Setting the mean nearest-neighbour distance of AlFeBi2O6 (R3) through the choice of shear strain between [1-100] and [0001]

Find the shear strain between [1-100] and [0001] for which the mean nearest-neighbour distance of AlFeBi2O6 (R3) is 2.010 Å, to within 0.001 Å. The mean nearest-neighbour distance comes from MACE-MPA-0+D3(BJ) calculations in MACE. The available settings are 0, +2.25, +4.5 and +6.75 %. There are no runs at any other setting.

At +6.75 %, the result is 2.001 Å. We started at one end of the settings and landed too low. So the search continues on the only side left, with +2.25 %, giving 2.016 Å. A linear estimate from the last two runs gives about +4.1 %. The closest available setting is +4.5 %, and it gives 2.009 Å. This lies within the tolerance of the target, and the search is done.